The minimum direct gap across crystals that contain carbon and the search for a match

Our target is a minimum direct gap of 1.936 eV, within 0.200 eV, among 10 crystals that contain carbon. Candidates are calculated one at a time with HSE06@PBE in GPAW 26.7.0. We used structures that had previously been relaxed with r2SCAN.

The mean atomic mass of each candidate is already available, as the following table shows.

| candidate | structure | mean atomic mass (u) |
|---|---|---|
| Si2SnCO8 | Imm2 | 26 |
| Li2MgC2O6 | R-3 | 14 |
| Y3CCl5 | P-62m | 51 |
| CdAgHCO3 | P-6m2 | 40 |
| CdCO3 | R-3c | 34 |
| Na2CO3 | P6_3/mmc | 18 |
| Si7SnC8 | Cm | 26 |
| SnC | P3m1 | 65 |
| SiCO4 | I4_1md | 17 |
| ZrGeC2 | R3m | 47 |

In earlier results for crystals that contain carbon, candidates with a higher mean atomic mass mostly had a smaller minimum direct gap, so we let the mean atomic mass steer the search.

First in line is CdAgHCO3. Its minimum direct gap is 3.893 eV. Since the value is too high, the next candidate should have a higher mean atomic mass. We chose Y3CCl5, with 51 u, and found 1.958 eV. The result falls within the tolerance, so this is the crystal the search was after.